### A chosen density for MnFe4Co3 (Cmm2), reached by varying the biaxial strain in the (001) plane

The aim is to find the biaxial strain in the (001) plane at which MnFe4Co3 (Cmm2) has a density of 8.367 g/cm³, to within 0.020 g/cm³. The runs use PBE in VASP 6.6.1. Only a fixed set of settings can be run here: -1.5, -0.75, 0, +0.75 and +1.5 %.

Run one is at +1.5 % and yields 8.130 g/cm³. The value so far is too low. Since stretching a crystal usually lowers its density, the next setting to try is +0.75 %. It gives 8.207 g/cm³.

A straight line through the last two runs reaches the target at about -0.81 %. The nearest available setting is -0.75 %, which gives 8.368 g/cm³. That matches 8.367 g/cm³ within the tolerance, so no more runs are needed.